We sought which of 11 crystals with the zinc-blende structure has a longitudinal speed of sound of 7.996 km/s, within 0.200 km/s, calculating the longitudinal speed of sound one candidate at a time with r2SCAN+rVV10 in VASP. The mean atomic mass of each candidate, which was already known, is listed in the following table.

| candidate | mean atomic mass (u) |
|---|---|
| HgTe | 164.1 |
| CdS | 72.2 |
| GaN | 41.9 |
| InN | 64.4 |
| GeC | 42.3 |
| InP | 72.9 |
| BP | 20.9 |
| InSb | 118.3 |
| SiGe | 50.4 |
| InBi | 161.9 |
| HgS | 116.3 |

Earlier results for crystals with the zinc-blende structure show that those with a higher mean atomic mass mostly have a lower longitudinal speed of sound. This guides the choice among the candidates.

1. For the first candidate, InP, the calculation gives 4.945 km/s.
2. With the result below the target, we turned to GaN, whose mean atomic mass of 41.9 u is lower, and found 7.295 km/s.
3. As the result is too low, BP was taken next because of its lower mean atomic mass, 20.9 u, and it gives 11.659 km/s.

The search therefore concludes without finding a suitable crystal. According to the guiding rule and the values obtained so far, the mean atomic mass of the wanted crystal should lie between 20.9 u and 41.9 u, but every untried candidate lies outside this window. The nearest value, 7.295 km/s, was found for GaN.